Using PET-OMAD-S in UPET, we searched for the share of Nb replaced by V at which the lattice parameter a of NbFeSb (half-Heusler) equalled 5.73 Å within 0.01 Å. The available settings were 0, 25, 50, 75 and 100 %, and no calculations were made between or beyond them.

A first run was made at 50 %. It gave 5.82 Å. The value was too high. Since one run could not tell us the direction, we tried 25 % next and obtained 5.85 Å.

That step moved away from the target, so we turned to 75 %, on the other side, and obtained 5.77 Å. Treating the last two results as lying on a straight line gave an estimate of about 100 %, so the next run was made at 100 %, yielding 5.72 Å. This fell within the tolerance, so the search was complete after four runs.